Target: density of GdTaO4 (P2/c) equal to 8.759 g/cm³, tolerance 0.020 g/cm³. Variable: biaxial strain in the (100) plane. Method: PBEsol. Program: VASP 6.6.1. Runs are available only at the following settings: 0, +1.5, +3 and +4.5 %.

At 0 %, the calculated value is 8.933 g/cm³. Because stretching a crystal usually lowers its density, and the value obtained so far is too high, the search moves to +1.5 %. This run gives 8.769 g/cm³. This value lies within the tolerance around the target of 8.759 g/cm³, so the search stops here.